### Screening crystals that contain titanium for a target formation energy

Which of 12 crystals that contain titanium has a formation energy of -2.2982 eV/atom, within 0.1000 eV/atom? We calculate the formation energy one candidate at a time with PBEsol in Quantum ESPRESSO.

Earlier calculations give the mean nearest-neighbour distance of each candidate:

| candidate | structure | mean nearest-neighbour distance (Å) |
|---|---|---|
| La2TiNiO6 | Fm-3m | 2.08 |
| Ti5V3Si8 | Cmmm | 2.53 |
| TiCo2 | cubic Laves | 2.45 |
| TiTa2Si6 | C222 | 2.55 |
| Hf2TiC2N | P-3m1 | 2.23 |
| Ba2SrTi3O9 | Amm2 | 2.06 |
| Ti2SiN | P6_3/mmc | 2.21 |
| BaMgZrTiO6 | F-43m | 2.14 |
| HfTi2N3 | C2/m | 2.10 |
| Zr2TiNbN4 | P4/mmm | 2.22 |
| Ti4WC2N3 | R3m | 2.12 |
| Ti3CN2 | Immm | 2.11 |

For crystals that contain titanium, a higher formation energy has mostly been found together with a larger mean nearest-neighbour distance, and the selection relies on this. The search begins with Ti5V3Si8. Its calculated formation energy is -0.5187 eV/atom. This is too high, so a crystal with a smaller mean nearest-neighbour distance follows: Ti2SiN, with 2.21 Å. It gives -1.3904 eV/atom. Too high: the next candidate needs a smaller mean nearest-neighbour distance. Ba2SrTi3O9, at 2.06 Å, yields -3.2410 eV/atom. A straight line through the last two results puts the target at a mean nearest-neighbour distance of about 2.14 Å. Of the remaining candidates, BaMgZrTiO6 comes nearest (2.14 Å) and gives -2.9331 eV/atom. No remaining candidate has a mean nearest-neighbour distance in the expected range of 2.14 Å to 2.21 Å, a range that follows from the results and the search rule together. The search therefore stops after four runs. The closest result is -2.9331 eV/atom, for BaMgZrTiO6.